The aim is to find which of 15 films with (001) faces that contain oxygen has an electron affinity of 3.886 eV within 0.200 eV. Calculations with PBEsol in GPAW treat the candidates one after the other. Before computing these values, we optimize the structures with r2SCAN. Earlier calculations provide the band gap of each candidate, listed in the following table.

```json
[
  {"candidate": "ZnWO4(001)", "crystal structure": "P2/c", "film": "12.3 Å", "band gap (eV)": 2.562},
  {"candidate": "MgZnO2(001)", "crystal structure": "–", "film": "8 Å, Zn at the surface", "band gap (eV)": 1.361},
  {"candidate": "HfO2(001)", "crystal structure": "Pbca", "film": "10.1 Å", "band gap (eV)": 3.245},
  {"candidate": "TaNO(001)", "crystal structure": "C2/m", "film": "19.2 Å", "band gap (eV)": 1.625},
  {"candidate": "HfSnO4(001)", "crystal structure": "P2_1/m", "film": "13.6 Å", "band gap (eV)": 2.086},
  {"candidate": "GeO2(001)", "crystal structure": "P4_12_12", "film": "10.8 Å", "band gap (eV)": 2.263},
  {"candidate": "Ag2CO3(001)", "crystal structure": "P2_1/m", "film": "14.8 Å", "band gap (eV)": 0.750},
  {"candidate": "SiGeO4(001)", "crystal structure": "P2/c", "film": "4.7 Å", "band gap (eV)": 3.943},
  {"candidate": "PbO2(001)", "crystal structure": "rutile", "film": "3.4 Å", "band gap (eV)": 1.259},
  {"candidate": "MgO(001)", "crystal structure": "–", "film": "8 Å, Mg at the surface", "band gap (eV)": 3.803},
  {"candidate": "SiO2(001)", "crystal structure": "P4_12_12", "film": "7.1 Å", "band gap (eV)": 3.990},
  {"candidate": "AgReO4(001)", "crystal structure": "I4_1/a", "film": "8.7 Å", "band gap (eV)": 1.831},
  {"candidate": "NaReO4(001)", "crystal structure": "I4_1/a", "film": "8.7 Å", "band gap (eV)": 3.529},
  {"candidate": "MgSiO3(001)", "crystal structure": "C2/c", "film": "4.9 Å", "band gap (eV)": 3.292},
  {"candidate": "CaSO4(001)", "crystal structure": "Cmcm", "film": "10.5 Å", "band gap (eV)": 5.516}
]
```

The choice of candidates follows a trend seen in earlier results for films with (001) faces that contain oxygen. In these, a larger band gap usually comes with a smaller electron affinity. Our first calculation, for Ag2CO3(001), gives 5.492 eV. The result lies above the target, which points to GeO2(001) with its larger band gap of 2.263 eV. It yields 5.468 eV. To bring the value down, we move to MgO(001), which has a larger band gap (3.803 eV). Its result is 1.579 eV. A straight line through the last two results puts the target at a band gap of about 2.889 eV. Of the remaining candidates, ZnWO4(001) comes closest (2.562 eV) and gives 5.153 eV. A linear estimate from the last two results places the target near a band gap of 3.002 eV. The nearest remaining candidate, HfO2(001) with 3.245 eV, yields 4.049 eV. This crystal fulfils the criterion, which concludes the search.